Which of 10 crystals that contain germanium has an effective hole mass of 0.948 mₑ, within 0.070 mₑ? The effective hole mass is calculated with PBEsol in CP2K 2026.2, one candidate at a time.

Here are the band gaps of all candidates, taken from earlier calculations.

| candidate | structure | band gap (eV) |
|---|---|---|
| Cd2SiGeAs2P2 | C2 | 0.585 |
| CaGeS2 | R-3m | 1.505 |
| Si2GeSnO8 | Cmmm | 2.317 |
| Ge3SnO8 | P2/m | 0.592 |
| Si2GeSnO8 | C2 | 3.118 |
| HfGeO4 | Pmn2_1 | 1.849 |
| La3GeN3O2 | Fmm2 | 1.834 |
| Cd2SiGeAsP3 | P1 | 0.882 |
| HfSi2GeO8 | I-4m2 | 1.510 |
| Si2GeS6 | C222 | 1.158 |

Earlier results for crystals that contain germanium show that those with a larger band gap mostly have a larger effective hole mass. This guides the choice of the next candidate. The first candidate is Cd2SiGeAsP3, with an effective hole mass of 0.170 mₑ. The value falls short, so the next choice is HfSi2GeO8, with a larger band gap of 1.510 eV. It comes out at 1.874 mₑ. From the last two results, a straight line meets the target at a band gap of roughly 1.169 eV. Among those left, Si2GeS6 is nearest with 1.158 eV, and its result is 0.977 mₑ. The result is within the tolerance. This is the crystal we were searching for.